Our question: which of 10 crystals of space group Cm has a band gap of 0.626 eV, within 0.090 eV? We calculate the band gap for one candidate at a time, with PBE+D3 in Quantum ESPRESSO 7.5. Keep in mind where the structures come from. They were relaxed earlier with PBEsol.

Below is the known mean atomic mass of each candidate.

```
candidate	mean atomic mass (u)
Ga4BiSb3	107
Hg6Te5Se	160
In2Sb2Te5Se	119
K3Na3Au6As4	104
Mg6Te5Se	72
AlGaIn2N4	48
Al4BiSb3	85
In2SiGeO7	40
Zn6Te5Se	92
Cd6Te5Se	116
```

We can use a trend seen in crystals of space group Cm. Those with a higher mean atomic mass mostly have a smaller band gap.

We begin with Al4BiSb3. Its calculated band gap is 0.772 eV.

Since the value exceeds the target, the next candidate should have a higher mean atomic mass. This is Zn6Te5Se, at 92 u, which yields 1.153 eV.

Zn6Te5Se did not behave as the rule of thumb predicts. Its result lies further from the target. So more than the mean atomic mass is at play. On to the next step. Since the value exceeds the target, the next candidate should have a higher mean atomic mass. This is Cd6Te5Se, at 116 u, which yields 0.624 eV.

That is our crystal. In total we made three runs.